This section determines the biaxial strain in the (0001) plane at which the volume per atom of LaAl2BiO6 (R32) reaches 11.023 Å³, within 0.030 Å³, using PBEsol calculations in the unnamed plane-wave code. Runs can be carried out at -1, 0, +1 and +2 %, and at no other setting.

A first calculation at 0 % yields 10.765 Å³. It is known that stretching a crystal usually gives it more volume. As the result so far is too low, the search moves to +2 %, where the value is 11.091 Å³. With the target bracketed by 0 % and +2 %, the search continues at +1 %, where the result is 10.927 Å³. The search ends without a setting that satisfies the tolerance. The results for +1 % and +2 %, adjacent among the available settings, bracket the target of 11.023 Å³ without falling within the tolerance of it. The closest result is 11.091 Å³, obtained with +2 %. A straight line between the two results meets the target near +1.6 %.

The runs described above are listed below in the order in which they were performed.

```
strain (%)  volume per atom (Å³)
0                         10.765
2                         11.091
1                         10.927
```